# Search over strain along [100] under uniaxial stress for a prescribed mean nearest-neighbour distance of TiWO4 (Cmmm)

Calculations with PBE in VASP are carried out at several settings of strain along [100] under uniaxial stress in order to determine where the mean nearest-neighbour distance of TiWO4 (Cmmm) reaches 1.984 Å, within 0.001 Å. Runs can be carried out at -3, -2, -1 and 0 % only.

At 0 %, the starting point, the calculation returns 1.992 Å. At this stage the result is too high. It is known that stretching a crystal usually moves its atoms apart. The search therefore moves to -2 %, where the calculated value is 1.977 Å. The straight line through the two latest results crosses the target at about -1.1 %. Accordingly, the next run is made at -1 %, the closest available setting. It gives 1.984 Å. The deviation from 1.984 Å is within the tolerance. The search is therefore complete after three runs.